## Biaxial strain in the (100) plane and the density of Zr3HfO8 (Pmm2)

This section asks one question. What biaxial strain in the (100) plane gives Zr3HfO8 (Pmm2) a density of 7.05 g/cm³, within 0.02 g/cm³? Runs with PET-MAD-S 1.6+D3(BJ) in UPET 0.3.1 settle it. We can compute results at -1.6, -0.8, 0, +0.8 and +1.6 %, and at no other setting.

At 0 %, the first run yields 7.20 g/cm³. The value so far is too high. It is known that stretching a crystal usually lowers its density. The next run therefore used +1.6 % and gave 7.06 g/cm³. The result lies within the tolerance. No further runs are needed.